The aim is a density of 6.32 g/cm³ (tolerance 0.04 g/cm³) for Sb4Te3Se3 (C2/m), to be reached by adjusting the share of Te replaced by S. All runs are carried out with SIESTA at the PBEsol+D3 level. Only the settings 0, 33.3, 66.7 and 100 % can be used for runs.

The first run, at 33.3 %, gives 6.15 g/cm³.

The value is below the target, and the direction of change is not yet known, so 100 % is tried next. It gives 5.51 g/cm³.

A linear estimate from the last two results places the target near 16 %. The closest setting available is 0 %, which yields 6.34 g/cm³.

The result agrees with the target, 6.32 g/cm³, to within the tolerance. The search is therefore stopped.